At which biaxial strain in the (100) plane does the volume per atom of Sr2TiRuO6 (I4/m) come to 12.34 Å³, within 0.01 Å³? The search answers this with PBE calculations in VASP. Calculations are available only at -0.5, 0, +0.5 and +1 %.

The starting point is 0 %. There the value is 12.26 Å³.

A result that is too low calls for a change of setting. The change is chosen because stretching a crystal usually gives it more volume. +0.5 % is taken next. It yields 12.34 Å³. This value is close enough to the target. The search is complete.